The aim is to establish, by r2SCAN calculations in the unnamed code, the share of As replaced by Sb at which the density of AlAs (rock salt) equals 4.97 g/cm³ to within 0.03 g/cm³. Only the settings 0, 25, 50, 75 and 100 % are available for calculation.

The initial run was made at 0 % and gave 4.65 g/cm³. Starting from an extreme setting produced a value that is too low, so every remaining candidate lies on the opposite side. Running 25 % next yields 4.80 g/cm³. On a linear estimate the target lies at roughly 53 %, so the next run was at 50 %. It gives 4.96 g/cm³. The value falls within tolerance, which concludes the search after three runs.